Which number of layers gives HfSe2 (CdI2 type) the wanted electron affinity

The question for HfSe2 (CdI2 type) is which number of layers gives an electron affinity of 4.63 eV within 0.01 eV. Runs with HSE06@PBE in GPAW 26.7.0 settle it. The crystal structures had been relaxed with r2SCAN+D3(BJ) before these calculations. Calculations can be done at 1, 2, 3 and 4 layers only, which sets the resolution of the answer.

We start at 3 layers and obtain 4.66 eV. This is too high, and one run does not show which way to go. A second run at 4 layers gives 4.67 eV. Reversing direction, the run at 2 layers returns 4.63 eV. That meets the target of 4.63 eV within the tolerance. The search ends after three runs.